Data on crystals that contain magnesium: selection by maximum zone-centre phonon frequency without LO shift

Among 10 crystals that contain magnesium, a crystal with a maximum zone-centre phonon frequency without LO shift of 588.2 cm⁻¹, within 10.0 cm⁻¹, is sought. Calculations with MACE-MPA-0 in MACE are carried out for one candidate after another. For each candidate, the bulk modulus had already been calculated. These values are collected in the table below.

| candidate | bulk modulus (GPa) |
|---|---|
| Mg3MnZn2O6 (P3m1) | 122 |
| Mg2HfTiO6 (R3) | 150 |
| MgZn5Se6 (Cm) | 55 |
| MgTi4CdO8 (F-43m) | 157 |
| Mg6TeSeS4 (R3) | 46 |
| Mg2In2HgPb (Pm) | 35 |
| MgZn2CdO4 (R3m) | 107 |
| MgZr4O8 (R-3m) | 104 |
| Mg2GaIn3O8 (R-3m) | 131 |
| MgCd4O5 (I-4) | 96 |

The choice was guided by earlier results for crystals that contain magnesium, in which the maximum zone-centre phonon frequency without LO shift is mostly higher where the bulk modulus is higher.

For the first candidate, MgZn5Se6, a value of 281.9 cm⁻¹ is found. Since the value is too low, a candidate with a higher bulk modulus is chosen. Mg2GaIn3O8 (131 GPa) gives 593.9 cm⁻¹. The target 588.2 cm⁻¹ is thereby met, so this crystal was taken as the one looked for.